At which strain along the line at right angles to a shortest lattice vector under uniaxial stress does the film height of In2SeS (single layer) reach 5.343 Å, within 0.004 Å? I ran PBEsol calculations in the unnamed code to find out. The runs are limited to the following settings: 0, +1, +2 and +4 %.

Starting at 0 % gives 5.424 Å.
First run: an extreme setting, and the value is too high. There is nothing further out in that direction, so the search moves the other way. +2 % gives 5.385 Å.
The last two runs, joined by a straight line, hit the target at roughly +4.2 %. +4 % is the nearest setting I can use, and it gives 5.343 Å.
That is within the tolerance, so the search stops here.